Our target is a density of 6.61 g/cm³ for MoSeS (P-6m2), within 0.02 g/cm³. We vary the pressure and calculate each setting with PET-OMAD-S+D3(BJ) in UPET. We treat the settings as a discrete list: 0, 1, 2 and 3 GPa. A run at any value outside this list is not possible.

We begin at 1 GPa, which gives 6.67 g/cm³.

The last value is too high, and pressure raises the density. So we step to 0 GPa, where the calculation returns 6.58 g/cm³.

No available setting meets the tolerance. The target of 6.61 g/cm³ falls between 0 GPa and 1 GPa, of which 0 GPa comes closer with 6.58 g/cm³. Interpolating linearly between them, we expect the target at roughly 0.3 GPa.